Searching crystals of four elements for a target band gap

We search 10 crystals of four elements for a band gap of 2.074 eV within 0.080 eV, computing one candidate at a time with HSE06 in VASP.

We start from known values. The next table gives the volume per atom of each candidate from earlier work.

| candidate | structure | volume per atom (Å³) |
|---|---|---|
| Zn2Ge2SbP3 | C2 | 22.0 |
| MgZrTlIr | F-43m | 18.1 |
| Bi2SbAs5Te6 | Pm | 29.3 |
| AlGaCu2Te4 | Pc | 27.6 |
| Li2LaAlO4 | C2/m | 12.7 |
| KNaNb2O6 | P4/mmm | 12.4 |
| Ba2LuRuO6 | Fm-3m | 14.2 |
| Al3Ga5P4N4 | P1 | 15.1 |
| CdAg2SiTe4 | I-4 | 31.7 |
| AlCuSeS | I2_12_12_1 | 20.2 |

For crystals of four elements, previous calculations show that volume per atom and band gap mostly move in opposite directions. A larger volume per atom thus points to a smaller band gap, and we choose accordingly.

Al3Ga5P4N4 comes first, with a band gap of 1.234 eV. The result lies below the target. You move to a smaller volume per atom and pick Li2LaAlO4 (12.7 Å³), which yields 4.241 eV. Joining the last two results by a straight line, you expect the target at a volume per atom of about 14.4 Å³. You pick Ba2LuRuO6, at 14.2 Å³, and get 2.067 eV. That matches the target of 2.074 eV, and the search ends after three runs.